On the pressure at which V2Se2S (P-3m1) attains a set mean nearest-neighbour distance

Target: a mean nearest-neighbour distance of 2.2691 Å for V2Se2S (P-3m1), within 0.0003 Å, reached by adjusting the pressure. Each run is a PBE+D3(BJ) calculation in VASP 6.6.1. Calculations are possible at 0, 0.5, 1 and 2 GPa and at no other setting.

A first run at 0 GPa gives 2.2706 Å. So far the result is too high. It is known that pressure usually brings the atoms closer together. The next setting was therefore 1 GPa, which gave 2.2683 Å. The last two runs, joined by a straight line, point to about 0.65 GPa. At 0.5 GPa, the nearest available, 2.2691 Å is obtained. The target of 2.2691 Å is met within the tolerance. The search is complete after three runs.